Which of 13 crystals that contain zinc has an effective hole mass of 1.712 mₑ, within 0.070 mₑ? To answer this, the effective hole mass is calculated with PBE in GPAW for one candidate after another. The following table gives the minimum direct gap of the candidates, based on earlier calculations.

```
candidate    structure  minimum direct gap (eV)
MgZnSiSnO6          R3                     2.73
Zn5PbSe3S3        P3m1                     1.29
ZnGaS2Cl          P2/m                     1.00
MgZn5Cd2Se8       P3m1                     0.88
Zn3Cd5SeS7        P3m1                     0.66
Zn3SiO5            R3m                     1.34
ZnCO3             R-3c                     4.53
MgZn2GeO4        P-42m                     1.21
Mg2Zn2TeSe3       P3m1                     0.70
Ba3ZnP2O        P4/mmm                     0.60
ZnBe3Hg2Te6       P3m1                     0.64
Zn3GeTeSe2S         Pm                     1.32
ZnHg2Se3            C2                     1.03
```

Among crystals that contain zinc, a larger minimum direct gap has mostly gone together with a larger effective hole mass in earlier results, and the search uses this to choose the next candidate.

We start with MgZnSiSnO6, which gives 3.646 mₑ.

Since the value is too high, the next choice is Ba3ZnP2O, with a smaller minimum direct gap of 0.60 eV. The result is 0.334 mₑ.

From the last two results, a straight line reaches the target at a minimum direct gap of roughly 1.49 eV. The remaining candidate closest to this is Zn3SiO5, at 1.34 eV, and it gives 2.102 mₑ.

A straight line through the last two results puts the target at a minimum direct gap of about 1.18 eV. Of the candidates left, MgZn2GeO4 comes nearest, at 1.21 eV, and it gives 1.774 mₑ.

With this result, the search for a crystal near 1.712 mₑ is complete.